**Share of Sn replaced by Pb as a control parameter for the density of Ge2Sn3C (I-4m2)**

The aim here is to find the share of Sn replaced by Pb at which the density of Ge2Sn3C (I-4m2) equals 6.8 g/cm³ to within 0.2 g/cm³. The calculations use PET-OMAD-S as implemented in UPET 0.3.1. Calculations are available only at 0, 16.7, 66.7, 83.3 and 100 %.

The first run, at 66.7 %, gives 7.4 g/cm³. Since the result is too high and its dependence on the setting is not yet known, a second run follows at 100 %. It yields 8.0 g/cm³. A linear estimate from the last two runs places the target near 33 %. The closest setting that can be used is 16.7 %, and it yields 6.4 g/cm³. No available setting meets the tolerance. The results for 16.7 % and 66.7 %, which are neighbours, bracket the target of 6.8 g/cm³ without reaching it. Of the two, 16.7 % comes closest at 6.4 g/cm³. Linear interpolation places the target at about 37 %.